### Finding the pressure that gives SiGe2Sn (Pmm2) a chosen lattice parameter c

Our goal: tune the pressure until the lattice parameter c of SiGe2Sn (Pmm2) comes to 5.7628 Å, to within 0.0060 Å. Each run is a PET-MAD-S 1.6 calculation done in UPET. The settings we can run are 0, 1, 2, 3 and 4 GPa, and those are the only ones available to us.

At 0 GPa, our first calculation comes out at 5.8776 Å. The result is too high. It helps to recall that pressure usually shortens the lattice parameters. Following that, we try 2 GPa, which gives 5.8179 Å. If we draw a straight line through the last two points, it hits the target near 3.8 GPa. So we run at 4 GPa, the closest available setting, and get 5.7665 Å. That is within the tolerance, and the search stops after three runs.